Tuning the maximum zone-centre vibration frequency of GaAlSb2 (P-4m2) by share of Sb replaced by As

I sought the share of Sb replaced by As at which the maximum zone-centre vibration frequency of GaAlSb2 (P-4m2) comes to 368.2 cm⁻¹ with a tolerance of 2.0 cm⁻¹, running PBEsol calculations in VASP 6.6.1 at several settings. The available data are limited to the settings 0, 25, 50, 75 and 100 %.

A first calculation at 75 % yields 357.4 cm⁻¹. That is too low, but from one point alone I cannot tell which direction raises it. I therefore tried 25 % and obtained 339.1 cm⁻¹. The direction was wrong. On the other side, at 100 %, I find 368.1 cm⁻¹. With this result inside the tolerance, no further runs are needed. The search took three runs.